We look for a crystal with an ionisation energy of 6.38 eV, give or take 0.09 eV, among 12 films that contain selenium. The calculations use PBEsol in GPAW 26.7.0 and are done for one candidate at a time. We start from known values. The mean nearest-neighbour distance of each candidate has been calculated before, and the table shows the results.

```json
[
  {"candidate": "CdPbSeS(11-20)", "crystal structure": "R3m", "film": "4.0 Å", "mean nearest-neighbour distance (Å)": 2.570},
  {"candidate": "GePbSeS(100)", "crystal structure": "Pmn2_1", "film": "8.1 Å", "mean nearest-neighbour distance (Å)": 2.581},
  {"candidate": "CaSeO4(001)", "crystal structure": "I4_1/a", "film": "8.7 Å", "mean nearest-neighbour distance (Å)": 1.784},
  {"candidate": "RbHgSe(001)", "crystal structure": "–", "film": "7 Å, Rb at the surface", "mean nearest-neighbour distance (Å)": 2.942},
  {"candidate": "Ge5Te2Se2S(010)", "crystal structure": "Cm", "film": "8.0 Å", "mean nearest-neighbour distance (Å)": 2.595},
  {"candidate": "KVSe2(001)", "crystal structure": "C2/c", "film": "5.2 Å", "mean nearest-neighbour distance (Å)": 2.531},
  {"candidate": "Zn2SeS(11-20)", "crystal structure": "P3m1", "film": "5.8 Å", "mean nearest-neighbour distance (Å)": 2.301},
  {"candidate": "ZnCd2Te2Se(010)", "crystal structure": "Imm2", "film": "8.8 Å", "mean nearest-neighbour distance (Å)": 2.612},
  {"candidate": "CdPbSe2(100)", "crystal structure": "Pmn2_1", "film": "4.0 Å", "mean nearest-neighbour distance (Å)": 2.726},
  {"candidate": "ZnCdTeSe(11-20)", "crystal structure": "P3m1", "film": "6.4 Å", "mean nearest-neighbour distance (Å)": 2.493},
  {"candidate": "GaInSe2(100)", "crystal structure": "Pmn2_1", "film": "9.9 Å", "mean nearest-neighbour distance (Å)": 2.480},
  {"candidate": "GaCuTeSe(010)", "crystal structure": "Cc", "film": "12.3 Å", "mean nearest-neighbour distance (Å)": 2.424}
]
```

Among films that contain selenium, a larger mean nearest-neighbour distance mostly goes with a lower ionisation energy, according to earlier results. This helps us choose the next candidate. The first candidate is ZnCd2Te2Se(010), and its ionisation energy comes out as 5.22 eV. The result is below the target. The next candidate should have a smaller mean nearest-neighbour distance, so we take Zn2SeS(11-20) (2.301 Å) and obtain 6.07 eV. We are below the target, so we move to CaSeO4(001), with a smaller mean nearest-neighbour distance of 1.784 Å. Its result is 7.60 eV. After three runs, the search ends without finding the crystal. The rule we followed and the values already computed point to a mean nearest-neighbour distance somewhere between 1.784 Å and 2.301 Å. None of the remaining candidates lies in that window. Of all the results, that of Zn2SeS(11-20) came closest, at 6.07 eV.